Goal: an effective hole mass of 2.08 mₑ, within 0.08 mₑ. Candidates: 13 crystals that contain aluminium. Method: LDA in VASP, one candidate per run. The minimum direct gap of every candidate is known from earlier calculations. Here they are.

| candidate | structure | minimum direct gap (eV) |
|---|---|---|
| YAlO3 | cubic perovskite | 3.39 |
| AlSb | wurtzite | 0.97 |
| Al2CdTe4 | I-4 | 1.70 |
| ScAl2InN4 | P3m1 | 1.67 |
| AlIn6P7 | I-4m2 | 0.86 |
| Al5Sb2As2P | R3m | 0.53 |
| Al3GaSe6 | R3 | 0.85 |
| Sc2AlGa2N5 | R3m | 1.27 |
| Lu2AlGaO6 | C2/m | 4.01 |
| Al4GaP5 | Imm2 | 1.46 |
| AlIn3P4 | Cm | 1.16 |
| AlBAs2 | P-4m2 | 0.55 |
| LaMgAlO4 | I4mm | 2.87 |

For crystals that contain aluminium, those with a larger minimum direct gap mostly have a larger effective hole mass. This guides the choice. AlSb is calculated first. Its effective hole mass is 0.21 mₑ. Too low. Next is YAlO3, whose minimum direct gap is larger (3.39 eV). The result is 0.72 mₑ. This is too low, so we need a larger minimum direct gap. Lu2AlGaO6 has 4.01 eV. Its result is 2.12 mₑ. The result meets 2.08 mₑ. This is the crystal we sought, found after three runs.